### Sn4PbSe5 (I4/mmm): reaching a set volume per atom by adjusting strain along [100] under uniaxial stress

For Sn4PbSe5 (I4/mmm), I want to know at which strain along [100] under uniaxial stress the volume per atom equals 26.817 Å³ to within 0.007 Å³. I run UPET 0.3.1 with PET-OMAD-S at a series of settings to find out. Runs are possible only at 0, +0.75, +1.5 and +2.25 %, so the answer has to come from these settings.

At 0 % I get 26.719 Å³. The value so far was too low. Since stretching a crystal usually gives it more volume, I moved to +1.5 %, on the side this points to, and obtained 26.815 Å³. With that, the target of 26.817 Å³ is met within the tolerance, after two runs in total.